Which of 16 point defects in crystals that contain indium has a change in volume per atom of −2.5 % within 0.1 %? To answer this, the change in volume per atom was calculated candidate by candidate using GFN1-xTB in tblite.

The candidates and their distances to the site's neighbours, as obtained in earlier calculations, are as follows.

```
candidate    crystal structure                                                              defect  mean distance to neighbours (Å)
AlGaIn2As4                P3m1                                          Zn-doped, cell of 32 atoms                           2.5121
GaIn4As3P2                 R3m                                                            16.7% Te                           2.8443
Al5In2P7                   R3m                                          Zn-doped, cell of 42 atoms                           2.6026
AlGa2In2As5                R3m                                          Hg-doped, cell of 30 atoms                           2.5895
InMo6Se8                   R-3                                           S-doped, cell of 30 atoms                           2.4935
Ga5In2As2P5                R3m                                                              25% Se                           2.5527
Ga4InAs5                   R3m                                          Mg-doped, cell of 40 atoms                           2.4777
Ga5InAs3P3                  Cm                                                             16.7% S                           2.5283
Ga3InP4                    R3m  Cd-doped, +3% biaxial strain in the (0001) plane, cell of 32 atoms                           2.6051
In4SbAsP2                P-42m                                          Sn-doped, cell of 32 atoms                           2.7633
AlIn5P6                  P-4m2                                          Zn-doped, cell of 48 atoms                           2.5445
AlIn2AsP2                 P3m1                                          Te-doped, cell of 24 atoms                           2.8413
Ga2In3As5                I-4m2                                                              20% Te                           2.8797
In6As5P                   P3m1                                           C-doped, cell of 48 atoms                           2.2807
GaInP2                     R3m  Pb-doped, −1% biaxial strain in the (0001) plane, cell of 32 atoms                           2.6354
Al5In2As4P3                R3m                                          Te-doped, cell of 42 atoms                           2.6390
```

The choice of candidates relied on earlier results for point defects in crystals that contain indium, in which the change in volume per atom is mostly larger where the distance to the site's neighbours is larger.

1. First, Mg-doped Ga4InAs5 was calculated. The result is −0.5 %.
2. The value lies above the target. C-doped In6As5P, whose distance to the site's neighbours is smaller at 2.2807 Å, was calculated next and gives −2.5 %.

The result matches the target of −2.5 % within the tolerance, so this is the crystal sought.